The question is at which pressure the volume per atom of HfTiSe4 (P-4m2) reaches 21.9 Å³, within 0.1 Å³. Calculations with PBEsol in GPAW answer it. Runs are available only at 0, 2, 4 and 6 GPa.

The first setting is 6 GPa. It gives 20.5 Å³. So far the result is too low. Because pressure lowers the volume per atom, the search moved to 4 GPa. That run gave 20.9 Å³.

A linear estimate from the last two runs puts the target near -1.0 GPa. The closest setting is 0 GPa, which gives 21.8 Å³. This value lies close enough to the target of 21.9 Å³. The search is complete.